## Density as a selection criterion within crystals of space group P4mm

This section describes a search among 13 crystals of space group P4mm for a density of 5.703 g/cm³, within a tolerance of 0.200 g/cm³. Each candidate was calculated in turn with PBEsol as implemented in GPAW.

For all candidates, the mean atomic mass is already known. The values are given in the following table.

```json
[
  {"candidate": "AlFeCoNi", "mean atomic mass (u)": 50},
  {"candidate": "Fe2Co3Pt3", "mean atomic mass (u)": 109},
  {"candidate": "CaTiPb2O6", "mean atomic mass (u)": 60},
  {"candidate": "LiLaAg4Ge4", "mean atomic mass (u)": 87},
  {"candidate": "In2BiP", "mean atomic mass (u)": 117},
  {"candidate": "ZrSnO3", "mean atomic mass (u)": 52},
  {"candidate": "ZrTiPb2O6", "mean atomic mass (u)": 65},
  {"candidate": "LiLaCu4Ge4", "mean atomic mass (u)": 69},
  {"candidate": "LiLaAu4Ge4", "mean atomic mass (u)": 122},
  {"candidate": "GeSnTeS", "mean atomic mass (u)": 88},
  {"candidate": "CaSc2Ge2", "mean atomic mass (u)": 55},
  {"candidate": "Ca2HfSnO6", "mean atomic mass (u)": 47},
  {"candidate": "ZnFeCuMo", "mean atomic mass (u)": 70}
]
```

For crystals of space group P4mm, earlier results indicate that the density is mostly higher where the mean atomic mass is higher. The choice of candidates follows this trend. For the first candidate, LiLaAu4Ge4, the calculation yields a density of 9.987 g/cm³. The value lies above the target. A crystal with a lower mean atomic mass is therefore next: LiLaAg4Ge4, whose mean atomic mass is 87 u. It gives 7.151 g/cm³. A straight line through the last two results puts the target at a mean atomic mass of about 69 u. Of the candidates left, LiLaCu4Ge4 comes nearest (69 u), and it gives 6.725 g/cm³. Too high a value calls for a lower mean atomic mass. The next candidate is CaTiPb2O6, at 60 u, and it gives 7.124 g/cm³. Here the rule of thumb does not hold: CaTiPb2O6 moves the result away from the target. Other factors besides the mean atomic mass evidently matter, and the search continues. Since the result is too high, we moved to a lower mean atomic mass and calculated Ca2HfSnO6 (47 u), obtaining 5.824 g/cm³. That matches the target of 5.703 g/cm³, so this is the crystal sought, found after five runs.